How the biaxial strain in the (0001) plane must be set to reach the wanted mean nearest-neighbour distance in GeSnO4 (P-3m1)

The mean nearest-neighbour distance of GeSnO4 (P-3m1) is to be brought to 2.035 Å, within 0.002 Å, by choosing the biaxial strain in the (0001) plane. Each run is an rVV10 calculation in the unnamed code. Only -2, -1, 0, +1 and +2 % may be used as settings for the runs.

Run 1 at 0 %: 2.055 Å. At present the value is too high. It is known that stretching a crystal usually moves its atoms apart, so the search moves to −2 %. This gives 2.036 Å. This falls within the tolerance, which ends the search.